# Screening crystals of space group C2/c by volume per atom

The task is to find which of 9 crystals of space group C2/c has a volume per atom of 15.33 Å³, within 0.50 Å³. The volume per atom is calculated for one candidate at a time with rev-vdW-DF2 in VASP 6.6.1. The following table gives the known mean atomic mass of each candidate.

```
candidate  mean atomic mass (u)
FeC5O5                     17.8
VSe4                       73.4
PdSe2O5                    43.0
FeO4                       24.0
TiIrBr6                    89.9
VTe4                      112.3
VO4                        23.0
VS4                        35.8
PdCl2                      59.1
```

For crystals of space group C2/c, earlier results suggest that the volume per atom is mostly larger when the mean atomic mass is higher. The choice of candidates follows this trend. The first candidate is PdCl2, and its volume per atom comes out as 23.13 Å³. Too high, so we choose a lower mean atomic mass. The next candidate is FeC5O5 (17.8 u), which gives 15.14 Å³. That settles it after two runs: this crystal is the one we were looking for.